# Finding the biaxial strain in the (001) plane at which AlSb (zinc blende) reaches a chosen minimum direct gap

Calculations with PBEsol in GPAW 26.7.0 are used to find out which biaxial strain in the (001) plane brings the minimum direct gap of AlSb (zinc blende) to 1.07 eV, to within 0.03 eV. No settings other than 0, +1.5, +3 and +4.5 % can be used in the calculations.

Starting at 0 %, the calculated value is 1.50 eV. Since the first result was too high and it came from the setting at the very end of the range, the search had to move in the only direction left. This led to +3 %, which gave 1.08 eV. This meets the target of 1.07 eV within the tolerance, and the search ends.